Goal: find which of 9 crystals that contain palladium comes to an entropy at 298 K of 39 J/(K·mol of atoms), within 1 J/(K·mol of atoms). I ran PET-OMAD-S in UPET 0.3.1, one candidate after another. For each candidate, the volume per atom from earlier calculations is as follows.

```json
[
  {"candidate": "PdGe2", "structure": "fluorite", "volume per atom (Å³)": 17.793},
  {"candidate": "MgAgPdSn", "structure": "F-43m", "volume per atom (Å³)": 17.428},
  {"candidate": "ZnPdF6", "structure": "R-3", "volume per atom (Å³)": 12.294},
  {"candidate": "ScInPd2", "structure": "Heusler", "volume per atom (Å³)": 17.026},
  {"candidate": "ZrPdSi", "structure": "Pnma", "volume per atom (Å³)": 16.065},
  {"candidate": "LuPd2Si2", "structure": "I4/mmm", "volume per atom (Å³)": 16.305},
  {"candidate": "Be5Pd", "structure": "F-43m", "volume per atom (Å³)": 8.794},
  {"candidate": "PdTe2", "structure": "CdI2 type", "volume per atom (Å³)": 23.755},
  {"candidate": "LiPd", "structure": "CsCl type", "volume per atom (Å³)": 12.688}
]
```

Earlier results for crystals that contain palladium show that those with a larger volume per atom mostly have a higher entropy at 298 K. I used this to guide the choice. I started with MgAgPdSn, which gives 42 J/(K·mol of atoms). Too high. I moved to ZrPdSi, whose volume per atom is smaller at 16.065 Å³, and got 28 J/(K·mol of atoms). Linear estimate: volume per atom of about 17.136 Å³. Nearest candidate left: ScInPd2 (17.026 Å³), result 39 J/(K·mol of atoms). This crystal is the match, and the search is finished after three runs.